Using Quantum ESPRESSO with PBEsol, we search for the biaxial strain in the (0001) plane giving InN (wurtzite) a Poisson's ratio of 0.295, within 0.002. Only the settings 0, +1.5, +3 and +4.5 % are available for runs.

A first run at 0 % returns 0.324. Because the first run already sat at one end of the range and came out too high, the search can only move to one side. With +1.5 %, the result is 0.309. A straight line through the last two runs reaches the target at about +2.9 %. The nearest available setting is +3 %, which gives 0.295. This lies within the tolerance of the target, so the search ends after three runs.